Using r2SCAN in the unnamed plane-wave code, the maximum zone-centre phonon frequency without LO shift of ZrMo2 (cubic Laves) is calculated at several values of the biaxial strain in the (001) plane until it comes to 318.18 cm⁻¹, within 0.70 cm⁻¹. Only the following settings can be run: -0.8, 0, +0.8 and +1.6 %.

A first calculation at 0 % gives 322.58 cm⁻¹. The result lies above the target. To find the direction, a second point is calculated at +0.8 %. It gives 317.86 cm⁻¹. This meets the target: at +0.8 % the value is 317.86 cm⁻¹. The search took two runs.